Target: an effective hole mass of 1.265 mₑ, within 0.080 mₑ. Candidates: 8 crystals that contain sodium. Method: TASK in GPAW 26.7.0, one candidate per run. All calculations start from structures relaxed earlier with PBEsol. The table lists the minimum direct gap of every candidate, taken from earlier calculations.

| candidate | structure | minimum direct gap (eV) |
|---|---|---|
| NaLiS2 | P3m1 | 2.099 |
| NaMnAs | P4/nmm | 1.810 |
| NaCNO | R3m | 7.518 |
| Na3ClO | Pm-3m | 4.705 |
| Na2Se | antifluorite | 4.609 |
| NaInSe2 | R-3m | 2.508 |
| NaInS2 | R-3m | 3.328 |
| NaMgAs | P4/nmm | 3.037 |

For crystals that contain sodium, earlier results link a larger minimum direct gap to a larger effective hole mass in most cases. Candidates are chosen with this in mind.

For NaCNO, the first candidate, the effective hole mass is 2.578 mₑ. Above target, so the next candidate is Na2Se, with a smaller minimum direct gap of 4.609 eV. It gives 1.262 mₑ. The search ends with this crystal.